The biaxial strain in the (001) plane required for a chosen maximum zone-centre phonon frequency without LO shift in GaP (zinc blende)

We wish to determine the biaxial strain in the (001) plane for which GaP (zinc blende) has a maximum zone-centre phonon frequency without LO shift of 352.86 cm⁻¹, allowing a tolerance of 0.60 cm⁻¹. Each trial is a calculation with PBE+D3, carried out in GPAW 26.7.0. Calculations are available only at the following settings: 0, +0.8, +1.6 and +2.4 %.

The calculation at 0 %, our starting point, gives 360.08 cm⁻¹. The first run was made at the extreme setting, and the value obtained is too high. Only settings on one side remain, so +1.6 % is taken next. It gives 352.49 cm⁻¹. This lies within the tolerance of the target, and the search ends here after two runs.